# Looking through crystals that contain yttrium for a given bulk modulus

We have 10 crystals that contain yttrium and want one whose bulk modulus is 178.1 GPa, plus or minus 5.0 GPa. One candidate at a time, we calculate it with PET-MAD-S 1.6 in UPET 0.3.1. Earlier calculations give us the mean nearest-neighbour distance for each candidate. They are collected here:

```
candidate   structure  mean nearest-neighbour distance (Å)
YScInN3          Amm2                                2.177
Y2Nb2SeSN4       P3m1                                2.214
LuYF6            P2/m                                2.217
Y2GaBP4            Pm                                2.285
Y2Al5N7          R-3m                                2.125
YAl2InN4         P2/m                                2.142
Y2MgGeSb       Pmc2_1                                2.923
YGa2           P6/mmm                                2.663
YSc4AlN6         C2/m                                2.195
YSc2Al2N5        R-3m                                2.173
```

For crystals that contain yttrium, the mean nearest-neighbour distance and the bulk modulus have mostly moved in opposite directions in earlier results: a larger mean nearest-neighbour distance, a lower bulk modulus. That tells us where to look next.

The first candidate is Y2GaBP4, which gives 84.8 GPa.

Too low. We go to a smaller mean nearest-neighbour distance and take Y2Al5N7, whose mean nearest-neighbour distance is 2.125 Å. That gives 214.5 GPa.

Using a straight line through the two latest results, we'd want a mean nearest-neighbour distance of about 2.170 Å. Among those left, YSc2Al2N5 is nearest at 2.173 Å, and its result is 203.0 GPa.

The linear estimate says a mean nearest-neighbour distance of about 2.277 Å. The best match left is LuYF6, with 2.217 Å, and it comes out at 86.3 GPa.

Since that's too low, we look for a smaller mean nearest-neighbour distance. For YScInN3 the mean nearest-neighbour distance is 2.177 Å, and the result is 143.7 GPa.

So where does that leave us? Going by the results so far and the rule we used to steer the search, the crystal we want should have a mean nearest-neighbour distance somewhere between 2.173 Å and 2.177 Å. None of the candidates we haven't tried yet falls in that window. The closest we got was YSc2Al2N5, at 203.0 GPa, so after five runs this is where the search ends without a match.